This work finds, by PET-OMat-S calculations with UPET, the strain along [110] under uniaxial stress for which the volume per atom of Mg2ZnPd (P4/mmm) equals 16.91 Å³ to within 0.01 Å³. Within this study, simulations are restricted to -3, -2, -1 and 0 %.

We start at 0 % and obtain 17.00 Å³. Physical reasoning sets the next step: stretching a crystal usually gives it more volume. As the value is too high, the search continues at -1 % and obtains 16.95 Å³. Next comes -2 %, the setting closest to the linear estimate of about -1.8 %. It gives 16.91 Å³. This lies within the tolerance of the target, so the search ends after three runs.

In order of execution, the calculations discussed above are as follows.

| strain (%) | volume per atom (Å³) |
|---|---|
| 0 | 17.00 |
| -1 | 16.95 |
| -2 | 16.91 |